## Which thickness of a film with (11-20) faces gives AlTlAsP (P3m1) the wanted ionisation energy

r2SCAN calculations in VASP are used to find the thickness of a film with (11-20) faces that gives AlTlAsP (P3m1) an ionisation energy of 5.404 eV. A result within 0.020 eV counts as a match. No setting other than 6.2, 8.2, 10.3 and 12.3 Å is open for a run.

First run: 5.344 eV at 8.2 Å. This falls short of the target. To learn which way the value moves, the next run is at 6.2 Å. The result is 5.401 eV. The target is met at 6.2 Å, where the value is 5.401 eV.